Mean nearest-neighbour distance of ZrSeS (single layer) as a function of share of Se replaced by Te

Calculations with PBEsol in Quantum ESPRESSO 7.5 are used to find the share of Se replaced by Te at which ZrSeS (single layer) has a mean nearest-neighbour distance of 2.607 Å, within 0.002 Å. Only the settings 0, 25, 50 and 75 % are available for runs.

A first run is made at 0 % and gives 2.578 Å.

25 % was chosen next and gave 2.591 Å. It was selected because the first run, made at an extreme setting, gave a value that was too low, which leaves only the settings on one side.

A straight-line estimate through the last two points gives about 56 %. The nearest available setting is 50 %, and it yields 2.607 Å.

With this, 2.607 Å is reached within the tolerance, and no further setting is tried.